The 14 crystals of three elements considered here are calculated one at a time with GAM in VASP, until one gives an elastic constant C11 of 282.1 GPa within 9.0 GPa. The formation energy of each candidate is known from earlier calculations and is listed below.

| candidate | formation energy (eV/atom) |
|---|---|
| NbAl3Ni2 (P4/mmm) | −0.565 |
| SrIrAs (P6_3/mmc) | −0.332 |
| SrCa2S3 (P-3m1) | −1.820 |
| SrCa2Te3 (P-3m1) | −1.278 |
| Mg4Se3S (P-43m) | −0.871 |
| NiPt2Sn (P4/mmm) | −0.481 |
| Al2CoNi (Heusler) | −0.555 |
| AgPN2 (I-42d) | 0.050 |
| SrB2C2 (I4/mcm) | −0.016 |
| Al2NiRh (Heusler) | −0.811 |
| SrCa2Se3 (P-3m1) | −1.637 |
| Al2NiAg (Heusler) | −0.188 |
| SrRhAs (P6_3/mmc) | −0.471 |
| TaAl3Ni2 (P4/mmm) | −0.530 |

The choice is guided by earlier results for crystals of three elements, in which a higher formation energy is mostly accompanied by a higher elastic constant C11.

For Al2CoNi, the first candidate, the elastic constant C11 comes out at 221.7 GPa. The result falls short of the target. The next candidate is therefore Al2NiAg, whose formation energy is higher at −0.188 eV/atom, and it yields 151.0 GPa. The result for Al2NiAg moved away from the target, against the rule of thumb, so the formation energy evidently does not decide the matter alone. With the result below the target, AgPN2 follows, having a formation energy of 0.050 eV/atom, which is higher. Its result is 287.8 GPa. That result is within the tolerance, and this crystal is therefore the one sought.